Finding a crystal with a given band gap among crystals that contain aluminium

Task: among 9 crystals that contain aluminium, find one with a band gap of 0.977 eV, within 0.100 eV. Each candidate is calculated in turn with r2SCAN+D4 in the unnamed code. The candidates and their known mean atomic mass are listed here.

```
candidate             mean atomic mass (u)
Al4GaAsP4 (R3m)                         38
AlIn3BiAs3 (Amm2)                      101
AlAgSiTe2Se2 (C2)                       82
AlN (zinc blende)                       20
Al3InN4 (Cm)                            31
AlIn3As2P2 (R3m)                        73
AlInCu2O5 (P6_3/mmc)                    39
Zn2AlInO5 (P6_3/mmc)                    39
Al4SbAs3 (Cm)                           57
```

Among crystals that contain aluminium, earlier results link mean atomic mass and band gap. A higher mean atomic mass mostly means a smaller band gap. We pick candidates on that basis.

First candidate: Al3InN4. Result: 2.792 eV. This is too high, so we need a higher mean atomic mass. AlIn3As2P2 has 73 u. Its result is 0.976 eV. The result meets 0.977 eV. This is the crystal we sought, found after two runs.